Out of 12 crystals that contain niobium, I looked for one with an effective electron mass of 0.53 mₑ, within 0.10 mₑ. Each candidate was calculated in turn using LAK in VASP 6.6.1. Before these calculations, the structures were relaxed using a different method, r2SCAN. For each of the candidates, the band gap is known from previous calculations. These values are given below.

| candidate | structure | band gap (eV) |
|---|---|---|
| Nb2GaInO8 | P2 | 3.784 |
| Lu2TaNbO8 | P2 | 4.110 |
| Sc2TaNbO8 | P2 | 4.304 |
| HfNbO4 | C2/m | 0.497 |
| NbGaO4 | P2/c | 3.710 |
| Rb2TaNbO6 | Pmm2 | 2.878 |
| Nb8Ag2O21 | C2/m | 2.108 |
| Y2TaNbO8 | P2 | 4.135 |
| YScTaNbO8 | P2 | 4.269 |
| LaLuTaNbO8 | P2 | 4.090 |
| NbTlS3 | Pnma | 0.829 |
| LuYTaNbO8 | P2 | 4.118 |

In earlier results for crystals that contain niobium, the band gap and the effective electron mass mostly rise together, with a larger band gap going with a larger effective electron mass, and this guided the choice.

For the first candidate, NbGaO4, the effective electron mass is 1.12 mₑ. The value is above the target, so the next candidate has a smaller band gap. This is Rb2TaNbO6 (2.878 eV), which gives 0.59 mₑ. This lies close enough to the target of 0.53 mₑ, so the search ended with this crystal after two runs.